One candidate at a time, the formation energy of 8 crystals of space group P4/mbm that contain fluorine is calculated with PBEsol in VASP 6.6.1 until one comes to -2.4276 eV/atom within 0.0500 eV/atom. The volume per atom of each candidate, from earlier calculations, is listed below.

| candidate | volume per atom (Å³) |
|---|---|
| Tl3GeF7 | 16.957 |
| Tl3SiF7 | 16.328 |
| Cs2BrF | 34.134 |
| Cs2IF | 39.370 |
| Cs4IClF2 | 35.474 |
| Cs2ClF | 30.879 |
| KAlF4 | 13.111 |
| RbAlF4 | 13.755 |

Earlier results suggest that, within crystals of space group P4/mbm that contain fluorine, the formation energy is mostly higher where the volume per atom is larger. This informs the next choice. A first calculation, for Tl3GeF7, gives -2.1242 eV/atom. Above target. Next is KAlF4, whose volume per atom is smaller, at 13.111 Å³. It returns -3.3794 eV/atom. A linear estimate from the last two results places the target near a volume per atom of 16.027 Å³. The closest remaining candidate is Tl3SiF7, at 16.328 Å³, which gives -2.4524 eV/atom. That matches the target of -2.4276 eV/atom within the tolerance, so this is the crystal looked for, found after three runs.